### Matching a desired minimum direct gap within a set of crystals of four elements

This section shows how to search a set of 12 crystals of four elements for a minimum direct gap of 0.56 eV, within 0.10 eV. The minimum direct gap of each candidate is calculated in turn with PBEsol in Quantum ESPRESSO. All structures had been relaxed beforehand, using PBE+D3(BJ). We already know the mean atomic mass of all candidates. It is listed below.

| candidate | structure | mean atomic mass (u) |
|---|---|---|
| Mo4Te2Se3S3 | P3m1 | 81 |
| TiSn3Se5S3 | P3m1 | 75 |
| AsPI4N2 | Cm | 80 |
| WMoSeS3 | Cm | 76 |
| AsPN2Cl4 | Cm | 34 |
| Li2H2SO | Pm | 11 |
| Li2H2SeO | Pm | 18 |
| WMoSe2S2 | P-6m2 | 84 |
| ZrHf3Se4S4 | P3m1 | 89 |
| Ga2In2Se3S | P3m1 | 80 |
| WMo3Se3S5 | P3m1 | 72 |
| WMoTeS3 | P3m1 | 84 |

It helps to know a trend seen in earlier results for crystals of four elements: a higher mean atomic mass usually comes with a smaller minimum direct gap. We rely on this trend when picking candidates. To begin with, we calculate WMo3Se3S5 and find a minimum direct gap of 1.40 eV. We are above the target, so we look for a higher mean atomic mass. The choice falls on ZrHf3Se4S4, with 89 u, which gives 0.60 eV. This crystal meets the target within the tolerance, which concludes the search.